At which biaxial strain in the (001) plane does the in-plane stress of Li4Mg (C2/m) reach 0.605 GPa, within 0.100 GPa? Calculations with rev-vdW-DF2 in CP2K 2026.2 answer this. We can run the calculation at -3, -1.5, +1.5 and +3 % only.

The first run is at +3 %. It gives 1.052 GPa.

The result is too high. Recall that more stretching needs more tensile stress. We therefore try -1.5 % and get -0.510 GPa.

From the last two runs, a straight line puts the target at about +1.7 %. The nearest setting is +1.5 %. There we get 0.536 GPa.

The value lies within the tolerance, so we stop.